The question addressed here is at which strain along [001] under uniaxial stress the minimum direct gap of ScTaO4 (P2/c) comes to 3.938 eV within 0.010 eV. Calculations with PBE in CP2K provide the answer. The geometries used here come from an earlier relaxation with r2SCAN. Calculations are available only at the settings -1.5, 0, +1.5 and +3 %.

The search begins at 0 %, where the result is 4.109 eV. This value is too high, and a single run does not show which direction to take, so a second run is made at +1.5 %. It gives 4.031 eV. A straight line through the last two runs reaches the target at about +3.3 %. The nearest available setting is +3 %, which gives 3.943 eV. This is within the tolerance, and the search ends after three runs.